### Searching crystals of space group Imm2 that contain arsenic for a crystal of given minimum optical phonon frequency

Out of 10 crystals of space group Imm2 that contain arsenic, which has a minimum optical phonon frequency of 65 cm⁻¹, within 3 cm⁻¹? I computed candidates one after another with PBE in VASP.

The bulk modulus of every candidate is already known from previous calculations:

```
candidate,bulk modulus (GPa)
Al3As2P,72.27
GaIn4As3P2,54.46
Al2GaSb2As,52.15
Al2GaAs3,65.27
Ga2In3As2P3,59.71
AlGa2AsP2,73.05
Al3Ga2As2P3,73.75
Ta2AsP,189.94
In5SbAs2P2,48.98
Nb2AsP,175.06
```

The choice uses a trend from earlier results for crystals of space group Imm2 that contain arsenic: where the bulk modulus is higher, the minimum optical phonon frequency is mostly higher too. I started with Ta2AsP. Its minimum optical phonon frequency comes out as 126 cm⁻¹. Above the target. A lower bulk modulus is tried with Al3Ga2As2P3 (73.75 GPa), which gives 81 cm⁻¹. Too high. A lower bulk modulus should help, so Al2GaSb2As (52.15 GPa) comes next and yields 65 cm⁻¹. That is the one, so no further candidates need to be checked.